This search looked for the biaxial strain in the (001) plane that brought the maximum zone-centre phonon frequency without LO shift of Sr2Ti2Sb2OF2 (I4/mmm) to 410 cm⁻¹, within 4 cm⁻¹, using PBEsol calculations in the unnamed plane-wave code. The settings open to the runs were limited to 0, +0.75, +1.5 and +2.25 %.

The search began at +0.75 %, which gave 472 cm⁻¹.
The result lay above the target, and a second point was needed to find the direction. At +1.5 % the value was 442 cm⁻¹.
From the last two runs, a linear estimate placed the target near +2.30 %. The closest setting that could be used was +2.25 %, where the value was 413 cm⁻¹.
Since this lay within the tolerance, the search was complete.